For Li4ScNbN4 (P2/m), we look for the share of Li replaced by Na at which the mean nearest-neighbour distance equals 2.1195 Å within 0.0200 Å. Each run uses PBEsol in VASP. Our calculations admit no settings other than 0, 25, 50, 75 and 100 %.

We begin at 100 % and obtain 2.2207 Å. An extreme setting starts the search, and its result exceeds the target. This leaves candidates on one side only. Among them, 75 % comes next and gives 2.1689 Å. A straight line through the last two runs reaches the target at about 51 %. The nearest available setting is 50 %, and it gives 2.0808 Å. The target 2.1195 Å falls between the results for 50 % and 75 %, which neighbour each other among the settings. Since neither result lies within the tolerance, the search ends with 50 % as the closest setting, at 2.0808 Å. A straight line between the two results reaches the target near 61 %.